This section describes a search among 10 crystals that contain nickel for a Debye temperature of 413.88 K (tolerance 5.00 K). Candidates were calculated sequentially with SevenNet-l3i5 in SevenNet 0.13.0.

The mean atomic mass of each candidate is already known and is listed below.

```
candidate	structure	mean atomic mass (u)
ZrNi4Pd	F-43m	72.07
CoNi6Pt	P4/mmm	75.77
Fe3Co4Ni	P-6m2	57.74
Mg3CdNi2Te6	Pm	89.03
Nb2CoNiSi2	R-3m	59.93
CoNiIrMo	Pmmm	101.45
V4Co2Ni2Si3Ge	Fmm2	49.66
NiRuGe2	Pmn2_1	76.26
CoNiPt6	P4/mmm	161.01
NdCoNi2B4	Pm	45.47
```

Previous results for crystals that contain nickel show a general tendency for the Debye temperature to be lower when the mean atomic mass is higher, and candidates were chosen with this in mind.

1. The first candidate is Mg3CdNi2Te6, for which the Debye temperature comes out at 166.52 K.
2. The result is under the target, so we moved to NdCoNi2B4, a crystal with a lower mean atomic mass (45.47 u). Its value is 489.66 K.
3. Joining the last two points by a straight line suggests a mean atomic mass of roughly 55.69 u. We therefore calculated Fe3Co4Ni (57.74 u), the closest of those left, obtaining 420.82 K.
4. From the last two results, a linear estimate gives a mean atomic mass of approximately 58.98 u. Among the candidates not yet calculated, Nb2CoNiSi2 (59.93 u) is nearest, and its value is 353.42 K.

The search ended without success. Judging from the values already computed and from the rule by which candidates were chosen, a suitable crystal would have its mean atomic mass in the range 57.74 u to 59.93 u. No remaining candidate meets this condition. Of those calculated, Fe3Co4Ni came closest, at 420.82 K.